**Tuning the maximum zone-centre phonon frequency without LO shift of MgZn2S3 (P3m1) by biaxial strain in the (0001) plane**

This section determines the biaxial strain in the (0001) plane at which the maximum zone-centre phonon frequency without LO shift of MgZn2S3 (P3m1) reaches 378 cm⁻¹, within 1 cm⁻¹, using LDA calculations in VASP. Runs can be carried out at 0, +1, +2 and +3 %, and at no other setting.

The opening run is made at 0 % and gives 390 cm⁻¹. The value from the first run, made at the end of the available range, is too high. The search accordingly moves to the settings that remain on one side, beginning with +1 %, which gives 384 cm⁻¹. A linear estimate from the last two results places the target near +2.0 %. The closest setting available, +2 %, yields 379 cm⁻¹. This is within the tolerance, and the search ends after three runs.